## Finding the pressure for a target volume per atom in WSnO5 (I4mm)

At which pressure does the volume per atom of WSnO5 (I4mm) reach 18.05 Å³, within 0.06 Å³? We answer this with PBEsol calculations in VASP. Runs are restricted to 0, 2, 4 and 8 GPa, and no other settings can be requested.

A first run at 0 GPa yields 18.69 Å³.

The current result is too high, and pressure lowers the volume per atom. The search therefore moves to 4 GPa and obtains 18.04 Å³.

This meets the target of 18.05 Å³ within tolerance, and the search ends after two runs in total.

The runs suggest, by interpolation, that exactly 18.05 Å³ lies at about 3.94 GPa.